One candidate at a time, r2SCAN calculations in the unnamed code give the ionisation energy of 13 films with (11-20) faces, until one reaches 4.898 eV within 0.070 eV. The underlying structures come from a prior relaxation with PBEsol. The table lists the band gap of the candidates, taken from earlier calculations.

| candidate | crystal structure | film | band gap (eV) |
|---|---|---|---|
| Sn(11-20) | R-3 | 12.7 Å, H-capped | 0.272 |
| InCuSe2(11-20) | R3m | 8.2 Å | 0.533 |
| ScAl2InN4(11-20) | P3m1 | 6.6 Å | 1.865 |
| MgZn2CdS4(11-20) | P3m1 | 5.9 Å | 3.043 |
| InCuO2(11-20) | R3m | 3.4 Å | 0.971 |
| Al2InAsP2(11-20) | P3m1 | 4.0 Å | 2.314 |
| In2SbAs(11-20) | R3m | 11.2 Å | 0.878 |
| CdSnO3(11-20) | R-3 | 8.2 Å | 1.709 |
| CdSnSb2(11-20) | R3m | 4.6 Å | 0.858 |
| ScZn2Te3H(11-20) | P-6m2 | 5.8 Å | 0.898 |
| ZnS(11-20) | R3m | 3.8 Å | 3.466 |
| Ge2Sn(11-20) | P3m1 | 8.5 Å, H-capped | 1.002 |
| AlGa2BAs4(11-20) | P3m1 | 5.8 Å | 0.421 |

Among films with (11-20) faces, a larger band gap has mostly gone with a higher ionisation energy in earlier results. The search uses this as a guide. ScAl2InN4(11-20) comes first and gives 4.982 eV. Since the value exceeds the target, CdSnO3(11-20) follows, with a smaller band gap (1.709 eV) and a result of 7.136 eV. Against the rule of thumb, CdSnO3(11-20) moved the result away from the target. The band gap is not all that counts, and the search goes on. To lower the result, Sn(11-20) is chosen for its smaller band gap of 0.272 eV. It gives 4.467 eV. The last two results, joined by a straight line, point to a band gap of about 0.504 eV. The nearest candidate left is InCuSe2(11-20) (0.533 eV), which gives 4.912 eV. With the target of 4.898 eV met within tolerance, this crystal ends the search. In total, four runs were made.